**Finding the biaxial strain in the (001) plane at which Se2S (C2) reaches a target mean nearest-neighbour distance**

Using SIESTA at the PBE+D3(BJ) level, I search for the biaxial strain in the (001) plane that brings the mean nearest-neighbour distance of Se2S (C2) to 2.3264 Å, with a tolerance of 0.0009 Å. Only the settings -3, -2, -1 and 0 % could be computed, so the answer has to be chosen from among them.

The initial run at 0 % gives a value of 2.3200 Å. I began at an extreme of the setting range and obtained a value below the target. That left settings on one side only, and I continued with −1 %, which yielded 2.3237 Å.

A straight line through the last two runs reaches the target at about −1.7 %. The nearest available setting is −2 %, which gives 2.3281 Å. The search ended without a match. Between the adjacent settings −2 % and −1 %, the result passes through 2.3264 Å, but neither run falls within the tolerance. Of the two, −2 % comes closest with 2.3281 Å. Interpolating linearly, I estimate that the target corresponds to about −1.6 %.